To find the thickness of a film with (10-10) faces that brings the mean nearest-neighbour distance of ZnSe (wurtzite) to 2.3925 Å (within 0.0020 Å), I ran a series of PBEsol calculations with VASP 6.6.1. Only the following settings are available for the runs: 3.5, 6.9, 10.4 and 13.8 Å.

The run at 6.9 Å is the starting point, and it yields 2.3715 Å. This falls short of the target. To find out which way to move, the next run is at 3.5 Å, and it comes out at 2.3685 Å.

That step went the wrong way, so the next run is on the other side, at 13.8 Å. It gives 2.4040 Å. Since 6.9 Å and 13.8 Å bracket the target, I tried 10.4 Å, which lies between them. That gives 2.3923 Å. The result is within the tolerance around the target, which ends the search after four runs.

To keep things easy to follow, all runs are collected below in the order they were done.

```
thickness (Å),mean nearest-neighbour distance (Å)
6.9,2.3715
3.5,2.3685
13.8,2.4040
10.4,2.3923
```